**Worked solution: a target ionisation energy among films that contain tin**

The task is to pick from 9 films that contain tin one whose ionisation energy is 4.655 eV, to within 0.070 eV. I run PBEsol calculations in GPAW for one candidate after another. Here is the mean nearest-neighbour distance of each candidate as known from earlier calculations.

```
candidate         crystal structure                    film  mean nearest-neighbour distance (Å)
CdSnAs2(110)                  I-42d                   8.6 Å                               2.5941
Ge4SnTe3Se2(010)                 Cm                   8.2 Å                               2.6992
Sn3Se2O4(001)                     –  8 Å, Se at the surface                               2.1582
SnPb2TeSe2(100)                Immm                   4.3 Å                               2.8286
HfSnS3(010)                    Pnma                   7.4 Å                               2.4214
Sn2PbS3(11-20)                P-3m1                   8.2 Å                               2.6422
BaSnS2(010)                  P2_1/c                  18.1 Å                               2.6869
Cd2SnO4(010)                   Pbam                   5.0 Å                               2.0841
Ge2SnO6(001)                   C2/c                  10.6 Å                               1.8233
```

I choose using a trend from earlier results for films that contain tin: where the mean nearest-neighbour distance is larger, the ionisation energy is mostly lower. First I calculate Sn3Se2O4(001): 5.937 eV. The value is too high, so the next candidate is CdSnAs2(110), with a larger mean nearest-neighbour distance of 2.5941 Å. It yields 4.947 eV. I draw a straight line through the last two results. It meets the target at a mean nearest-neighbour distance near 2.7227 Å, so I take Ge4SnTe3Se2(010), with 2.6992 Å, and get 4.681 eV. This crystal meets the requirement, and the search ends.